We want the biaxial strain in the (0001) plane at which W4Se5S3 (P3m1) has a minimum direct gap of 1.23 eV. A deviation of up to 0.03 eV is acceptable. The calculations use PBE+D3(BJ) in VASP 6.6.1. The calculations are limited to the settings -2, -1, 0, +1 and +2 %.

A first calculation at 0 % yields 1.07 eV. That is too low. A single point does not show the trend. A run at −1 % gives 1.21 eV. The result at −1 %, 1.21 eV, is close enough to 1.23 eV. We stop after two runs.